### The hunt through crystals that contain nitrogen for a given density

One by one, 11 crystals that contain nitrogen can be calculated with PBEsol in VASP. The question is which of them has a density of 5.67 g/cm³, within 0.10 g/cm³. The mean atomic mass of every candidate is already known and listed below.

| candidate | structure | mean atomic mass (u) |
|---|---|---|
| Y3AlN4 | Pm-3m | 43.72 |
| GaNi3N | Pm-3m | 51.96 |
| CrN | I4/mmm | 33.00 |
| GaIn4Sb4N | Cm | 103.00 |
| Mn6ZnAgCN | P4mm | 52.89 |
| Ga2BN3 | R3 | 32.05 |
| ScInN2 | I-42d | 46.95 |
| AlGaIn2As2N2 | Pc | 63.03 |
| ZrHf5N6 | P-3m1 | 88.98 |
| HgSiN2 | R3m | 64.17 |
| Mg3SbN | Pm-3m | 41.74 |

Earlier results for crystals that contain nitrogen show that those with a higher mean atomic mass mostly have a higher density. This guides the choice of the next candidate.

We begin with GaNi3N. Its density comes out as 8.30 g/cm³.

Since the result is too high, the search turns to Ga2BN3, whose mean atomic mass is lower at 32.05 u. Its result is 5.70 g/cm³.

That is close enough to the target to end the search, after two runs, with this crystal.